This search aimed to find, among 10 crystals that contain tin, one whose Fermi velocity came within 0.3 ×10⁵ m/s of 2.9 ×10⁵ m/s. Each candidate was calculated in turn with PBEsol using Quantum ESPRESSO. The volume per atom of each candidate was already known from earlier calculations and is listed below.

| candidate | structure | volume per atom (Å³) |
|---|---|---|
| LiIr2Sn | Heusler | 14.447 |
| CuAgSn2 | P-3m1 | 20.263 |
| GaSnPbH | P3m1 | 20.421 |
| TaSnC2 | P-4m2 | 15.114 |
| SnSb | CsCl type | 26.025 |
| Ag3Sn | Imm2 | 18.121 |
| IrSn2 | fluorite | 21.244 |
| Au2PdSn | Heusler | 17.467 |
| NbSnC2 | P-4m2 | 15.187 |
| VSnH | P-6m2 | 12.315 |

Previous results for crystals that contain tin indicated that the volume per atom and the Fermi velocity mostly rose together, with a larger volume per atom usually meaning a higher Fermi velocity. This informed the selection.

Starting with NbSnC2, the Fermi velocity was found to be 4.2 ×10⁵ m/s. This was too high, so a crystal with a smaller volume per atom was tried next: LiIr2Sn, with a volume per atom of 14.447 Å³. It gave 9.3 ×10⁵ m/s. The result for LiIr2Sn moved away from the target, against the rule of thumb, which showed that the volume per atom was not all that mattered. The search was continued. As the result lay above the target, VSnH was taken next for its smaller volume per atom of 12.315 Å³, and it gave 2.7 ×10⁵ m/s. The search therefore ended with this crystal, which came within the tolerance of the target.